Which of 13 crystals of space group P6/mmm has a volume per atom of 22.86 Å³, within 1.00 Å³? We calculate the volume per atom for one candidate at a time, using PBE in VASP.

The table below gives the known mean atomic mass of every candidate.

\begin{tabular}{lr}
\hline
candidate & mean atomic mass (u) \\
\hline
CdTeSe4 & 92.65 \\
WI6 & 135.03 \\
Ni2Si & 48.49 \\
CoBr & 69.42 \\
CaHf4 & 150.81 \\
SrAgI3 & 115.24 \\
Ga3BSb2 & 77.25 \\
YTl4P & 156.23 \\
Ni3N2 & 40.82 \\
K2Sc4Si & 40.87 \\
Ca2Ru2Bi3 & 129.89 \\
Rb2Cu & 78.16 \\
MgPtS3 & 63.11 \\
\hline
\end{tabular}

Earlier results for crystals of space group P6/mmm show a trend. Those with a higher mean atomic mass mostly have a larger volume per atom. I used this to choose the next candidate.

1. The search begins with CoBr. Its volume per atom is 21.09 Å³.
2. The value is too low, so the next crystal needs a higher mean atomic mass. We try Rb2Cu (78.16 u) and get 45.91 Å³.
3. That value is too high. We move to a lower mean atomic mass and take Ga3BSb2, whose mean atomic mass is 77.25 u. The result is 22.66 Å³.

This is within the tolerance of the target. So this is the crystal we were looking for.